Here is how I searched 14 films that contain tin for a work function of 5.19 eV, within 0.02 eV. The runs used PBEsol in VASP 6.6.1, one candidate at a time. These are the mean nearest-neighbour distances from earlier calculations, one per candidate.

| candidate | crystal structure | film | mean nearest-neighbour distance (Å) |
|---|---|---|---|
| Cu2AgSn(100) | – | 7 Å, Cu at the surface | 2.6856 |
| Mg2Sn(110) | antifluorite | 11.9 Å | 2.8867 |
| CdAuSn2(10-10) | P-3m1 | 7.8 Å | 2.7823 |
| AuSn(11-20) | NiAs type | 4.3 Å | 2.7317 |
| WSnO4(100) | Cmmm | 10.2 Å | 1.9441 |
| InAg4Sn2Sb(010) | – | 10 Å, Sb at the surface | 2.8181 |
| Cu2AgSn2(100) | C2/m | 7.7 Å | 2.7017 |
| TiRu2Sn(110) | Heusler | 6.6 Å | 2.5984 |
| Al4Cu3Sn2(110) | – | 12 Å, Sn at the surface | 2.4835 |
| W5Si5Ge3Sn2(100) | – | 8 Å, Sn at the surface | 2.5923 |
| ZnNiSn2(11-20) | P-3m1 | 4.2 Å | 2.5015 |
| Ni3Ag2Sn2(001) | C2/m | 14.9 Å | 2.5192 |
| In2Sn(001) | – | 7 Å, In at the surface | 3.2431 |
| Al2Sn(100) | – | 9 Å, Al at the surface | 2.9057 |

Earlier results help here. For films that contain tin, those with a larger mean nearest-neighbour distance mostly show a smaller work function. So the mean nearest-neighbour distance guides the search. The first candidate was Al4Cu3Sn2(110). Its work function came out at 4.40 eV. The result was below the target. So I went to a smaller mean nearest-neighbour distance and chose WSnO4(100) (1.9441 Å). That gave 5.18 eV. That matches 5.19 eV within the tolerance. This is the one. It took two runs.